The density of Zn4GaInO7 (P6_3/mmc) is to be brought to 5.866 g/cm³, within 0.010 g/cm³, by a suitable choice of biaxial strain in the (0001) plane. The calculations use PET-OMat-S in UPET 0.3.1. Only the settings -1.2, 0, +1.2 and +2.4 % are available for runs.

The result of the first run, at 0 %, is 5.784 g/cm³. It is known that stretching a crystal usually lowers its density. As the value obtained so far is too low, the search moves to -1.2 %, and the result there is 5.867 g/cm³.

The result lies within the tolerance, and the search stops here. Interpolated between the runs, the setting that gives exactly 5.866 g/cm³ is close to -1.19 %.